Here the question was which of 11 crystals that contain chromium reaches an effective electron mass of 0.609 mₑ, to within 0.080 mₑ. The candidates were done one after another with PBEsol in VASP 6.6.1.

The table below lists the band gap for each candidate, as known from earlier calculations.

```
candidate,band gap (eV)
CrW3O12 (Cm),1.2
CsRbKCrF6 (F-43m),2.3
CrAgMoBiO8 (I-4),1.2
CuCrO2 (C2/m),1.2
LaCrS3 (R-3c),0.4
Rb2KCrF6 (Fm-3m),2.4
MgCr2NiO8 (C2/m),0.8
MnCrCdO4 (C2/c),0.6
MgCrO4 (I4_1/amd),2.0
Sr2CrN3 (P-1),0.6
KCrAs2S7 (C2),0.5
```

A helpful pattern from earlier work on crystals that contain chromium is that those with a larger band gap mostly have a larger effective electron mass. We can use that to decide which candidate to try.

For the first run I took MgCr2NiO8, and the result is 2.356 mₑ. This is more than the target, which points toward a smaller band gap. LaCrS3, with 0.4 eV, gives 0.625 mₑ. This crystal is the answer, since its result is within the tolerance of the target.